Search for the share of Pd replaced by Ni that brings the volume per atom of Pd4SiGe3 (P2_1/m) to 14.90 Å³, within 0.10 Å³, using PBEsol calculations in the unnamed plane-wave code. Only 0, 25, 62.5, 75 and 100 % can be run, and nothing else is available.

Starting at 75 % gives 13.49 Å³. The value is too low, but a single run gives no direction. Tried 100 % next and got 12.78 Å³. Drawing a straight line through the last two points puts the target near 25 %. The closest setting on offer is 25 %. Result: 14.85 Å³. That meets the target of 14.90 Å³ within tolerance. No further runs needed.